At which pressure does the band gap of AlN (wurtzite) come to 4.8 eV, within 0.1 eV? Calculations with PBEsol in Quantum ESPRESSO 7.5 answer this. The accessible settings are limited to 0, 5, 10, 15 and 20 GPa.

At 5 GPa, the first result is 4.3 eV. This is below the target. One run does not show which direction to go, so a second run is made at 10 GPa. It gives 4.5 eV. The result moved toward the target but did not reach it, so the search continues to 15 GPa, which gives 4.6 eV. The last two runs, joined by a straight line, give an estimate of about 25.0 GPa. The next run is at 20 GPa, the nearest setting available, and gives 4.8 eV. The result meets the target of 4.8 eV within tolerance. The search ends after four runs.